The task is to find, among 11 crystals of space group R-3, a crystal with a band gap of 5.630 eV, give or take 0.200 eV. We compute the candidates one by one with PBEsol in SIESTA 5.4.2. Earlier calculations give the mean nearest-neighbour distance of each candidate. They are listed below.

```
candidate,mean nearest-neighbour distance (Å)
Hf3SiO8,1.90
Al2O3,1.86
Li8PtO6,1.93
TiZnCl6,2.36
NaBiO3,2.19
La2MgSiO6,1.96
Ti3FeS6,2.31
TiZnBr6,2.52
LiNbO3,1.94
NaMo6Se8,2.56
TiZnF6,1.90
```

For crystals of space group R-3, those with a larger mean nearest-neighbour distance mostly have a smaller band gap. We use this to choose the next candidate.

First candidate: NaMo6Se8, with 0.000 eV. That falls short. A smaller mean nearest-neighbour distance should help, so we take Al2O3 with 1.86 Å. It yields 5.680 eV. The result meets the target of 5.630 eV, so this is our crystal.